**Strain along [001] under uniaxial stress and the volume per atom of AlIn2SbAs2 (Imm2)**

Task: find the strain along [001] under uniaxial stress at which AlIn2SbAs2 (Imm2) has a volume per atom of 30.03 Å³ (tolerance 0.02 Å³). Method: PBE, in CP2K 2026.2. The admissible settings are -1.2, 0, +1.2 and +2.4 %, and no others.

Starting at 0 %: 29.78 Å³. Result so far: too low. Known relation: stretching a crystal usually gives it more volume. Next setting accordingly: +2.4 %. Value: 30.02 Å³. The target is 30.03 Å³, and this result is within the tolerance. Total: two runs.